**Crystals of space group P3m1 with a prescribed minimum direct gap**

Among 14 crystals of space group P3m1, we look for one with a minimum direct gap of 0.90 eV, to within 0.08 eV. Candidates are calculated one after another with r2SCAN+D4 in VASP.

Previous calculations provide the formation energy of all candidates. They are collected in the following table.

| candidate | formation energy (eV/atom) |
|---|---|
| Ga4TeSeS2 | −0.627 |
| MgCdO2 | −2.045 |
| NaInBr4 | −1.094 |
| Zn2NCl | −0.463 |
| GaTlS2 | −0.484 |
| Al2SbAs | −0.367 |
| CdH2O2 | −0.986 |
| MgZn3Se4 | −0.987 |
| Ga4Se3S | −0.706 |
| NaInCl4 | −1.302 |
| MgZn3S4 | −1.186 |
| MgZnO2 | −2.335 |
| Zn2IN | −0.120 |
| Zn2BrN | −0.355 |

In earlier results for crystals of space group P3m1, the formation energy and the minimum direct gap mostly move in opposite directions: a higher formation energy, a smaller minimum direct gap. This trend guides the search among the candidates. For MgCdO2, the first candidate, the calculated minimum direct gap is 1.26 eV. The value is above the target. The next candidate, NaInCl4, has a higher formation energy of −1.302 eV/atom and yields 0.83 eV. The result is within the tolerance, so this is the crystal that was looked for.